The target is an in-plane stress of -2.5 GPa for LiGaS2 (P-3m1), with a tolerance of 0.5 GPa. The setting varied is the biaxial strain in the (0001) plane. Each run uses PBE in GPAW 26.7.0. The set of possible settings was limited to -3, -1.5, +1.5 and +3 %.

The starting point is +3 %. It gives 4.7 GPa.

The value obtained so far is too high. Since more stretching needs more tensile stress, the search moves to -1.5 %. This run gives -2.8 GPa.

This is close enough to the target value of -2.5 GPa. The search therefore ends.

By interpolation, the setting for exactly -2.5 GPa is about -1.32 %.